### Searching films that contain cobalt for a desired net spin moment per atom

Among 10 films that contain cobalt, we look for one with a net spin moment per atom of 1.26 μB, within 0.05 μB, calculating the net spin moment per atom with PBEsol in GPAW 26.7.0 for one candidate at a time. For reference, the table below lists the density of states near the Fermi level of each candidate, taken from earlier calculations.

| candidate | crystal structure | film | DOS within 0.2 eV of the Fermi level (states/eV per atom) |
|---|---|---|---|
| Co4NiPt2(100) | C2/m | 12.7 Å | 1.22 |
| AlCoRu(001) | Cmcm | 10.6 Å | 1.07 |
| CoRh(001) | P2/m | 12.6 Å | 1.54 |
| CoNi(11-20) | WC type | 7.3 Å | 1.42 |
| Co2Ru(001) | C2/m | 11.4 Å | 1.30 |
| Co2Cu(10-10) | P-3m1 | 10.7 Å | 0.89 |
| CoCu3Ag(010) | Imm2 | 5.4 Å | 0.89 |
| Co3Ni2Ru(110) | Pmmm | 6.1 Å | 1.44 |
| V2MnCo(110) | P4/mmm | 6.1 Å | 0.88 |
| Al3CoNiPt(010) | Amm2 | 4.1 Å | 0.73 |

We are guided by earlier results for films that contain cobalt, in which a higher density of states near the Fermi level mostly came with a larger net spin moment per atom.

1. The search starts with Co2Cu(10-10), which gives 1.10 μB.
2. The result falls short of the target, which points to a higher density of states near the Fermi level. We therefore take AlCoRu(001) (1.07 states/eV per atom) and obtain 0.69 μB.
3. The rule of thumb fails for AlCoRu(001), whose result moved away from the target. The density of states near the Fermi level is clearly not all that counts, but we keep going. Since the value is too low, the next candidate should have a higher density of states near the Fermi level. We chose CoNi(11-20), with 1.42 states/eV per atom, and found 1.21 μB.

This is within the tolerance of the target value, so this crystal is the one we were looking for, found after three runs.